Among 13 crystals of three elements, which one has a minimum direct gap of 1.6 eV, to within 0.1 eV? Each candidate is calculated in turn with LDA, using GPAW. Structural relaxation was done beforehand, with r2SCAN. The following table gives the known mean atomic mass for each candidate.

| candidate | structure | mean atomic mass (u) |
|---|---|---|
| KSbS2 | C2/c | 56.2 |
| GeSnN2 | Ima2 | 54.8 |
| TiZnCl6 | R-3 | 40.7 |
| ZrGeO4 | P4/nbm | 38.0 |
| Ge3Te2Se | C2/m | 92.0 |
| MgZnO2 | R-3m | 30.4 |
| YAl3O6 | R3 | 26.6 |
| Zn3Al2S6 | R3 | 40.2 |
| IrHS2 | R3m | 64.3 |
| MgCd5S6 | P31m | 64.9 |
| In2TeS | Pmn2_1 | 97.3 |
| PbTeO3 | P2_1/m | 76.6 |
| ZrHf3O8 | Immm | 62.9 |

Previous work on crystals of three elements shows that a higher mean atomic mass mostly comes with a smaller minimum direct gap, which gives us a sensible order in which to try the candidates.

The first candidate is MgZnO2, whose minimum direct gap comes out at 3.0 eV. To bring the value down, we pick a crystal with a higher mean atomic mass: GeSnN2, at 54.8 u. This gives 1.6 eV. This crystal meets the requirement, so no further candidates need to be checked.